Selecting among films that contain phosphorus by electron affinity

Using optB88-vdW in CP2K 2026.2, we calculate the electron affinity of 10 films that contain phosphorus one by one until we find a value within 0.080 eV of 3.944 eV. Before these calculations, all structures had been relaxed with r2SCAN.

For each candidate we already have the band gap from previous calculations, as listed here:

```
candidate,crystal structure,film,band gap (eV)
Al4PN3(11-20),P3m1,4.9 Å,1.524
Ga4InP5(010),Cm,3.9 Å,1.892
RhP2(100),P2_1/c,15.8 Å,0.148
InBP2(11-20),R3m,5.4 Å,0.157
Ga5AsP3N(100),Imm2,7.5 Å,0.454
Sr3P4(010),Fdd2,8.6 Å,1.023
Al2GaAsP2(11-20),P3m1,5.9 Å,0.550
Sr2Au2AsP(11-20),P-6m2,4.4 Å,0.647
Al3In2P5(11-20),R3m,8.0 Å,1.506
AlGa3As2P2(010),Cm,5.9 Å,0.468
```

For films that contain phosphorus, previous results indicate that the electron affinity mostly falls as the band gap rises: a larger band gap tends to mean a smaller electron affinity. The choice of candidate follows this trend.

1. The first candidate is Al2GaAsP2(11-20), and its electron affinity comes out at 5.114 eV.
2. Since the value is too high, the next choice is Al3In2P5(11-20), whose band gap of 1.506 eV is larger. It yields 4.239 eV.
3. A straight line through the last two results suggests a band gap near 1.828 eV. Ga4InP5(010), at 1.892 eV, is the nearest remaining candidate and yields 3.910 eV.

That meets the requirement, and this crystal is the one the search was after. The search took three runs.